This section follows a search for the share of Zn replaced by Pt that gives ZnNi (P4/mmm) a volume per atom of 12.0 Å³, within 0.1 Å³, the volume per atom being calculated with PET-OMat-S in UPET 0.3.1. The calculations, however, can be carried out only at the settings 0, 33.3, 66.7 and 100 %, and the answer must therefore be sought among these values.

Starting at 33.3 %, one obtains 12.5 Å³. This is too high, and since a single run does not show which way to go, a second run is made at 0 %. It gives 12.0 Å³. The value is within the tolerance, so the search stops at this point.